# Looking through films that contain zinc for a crystal of the right surface energy

The question is which of 14 films that contain zinc has a surface energy of 0.99 J/m², within 0.02 J/m². The surface energy is calculated for one candidate at a time with Stillinger-Weber in LAMMPS.

From earlier calculations, the mean nearest-neighbour distance of each candidate is already known:

```
candidate	crystal structure	film	mean nearest-neighbour distance (Å)
Zn4CdS5(100)	I-4m2	7.8 Å	2.3571
Zn5SeS4(010)	Cm	7.7 Å	2.3570
Zn4Te2SeS(010)	Cm	10.4 Å	2.4615
ZnCdSeS(11-20)	R3m	8.2 Å	2.4375
ZnCd2SeS2(010)	Imm2	18.2 Å	2.4391
Zn2Cd3S5(010)	Cm	8.1 Å	2.4147
Zn5Se2S3(11-20)	R3m	7.7 Å	2.3692
Zn2Cd2Te3Se(11-20)	R3m	11.1 Å	2.6363
ZnHg3Te2Se2(010)	Cm	10.9 Å	2.5995
Zn4CdTe4Se(100)	Imm2	8.6 Å	2.5875
Zn2TeS(11-20)	R3m	8.1 Å	2.4300
Zn2SeS(11-20)	P3m1	9.7 Å	2.3828
HgZnTe2(110)	I-42d	11.1 Å	2.6844
ZnSe(10-10)	wurtzite	14.0 Å	2.4543
```

In films that contain zinc, the mean nearest-neighbour distance and surface energy have tended to move in opposite directions in earlier results: a larger mean nearest-neighbour distance mostly means a lower surface energy. That guides the search. Starting with ZnSe(10-10), the calculated surface energy is 0.82 J/m². The value is below the target. A crystal with a smaller mean nearest-neighbour distance is needed, so I took Zn4CdS5(100) (mean nearest-neighbour distance of 2.3571 Å), and it gives 1.12 J/m². A straight line through the last two results puts the target at a mean nearest-neighbour distance of about 2.3992 Å. Of the remaining candidates, Zn2Cd3S5(010) is closest, at 2.4147 Å, and it gives 1.00 J/m². This crystal matches the target within tolerance, which ends the search.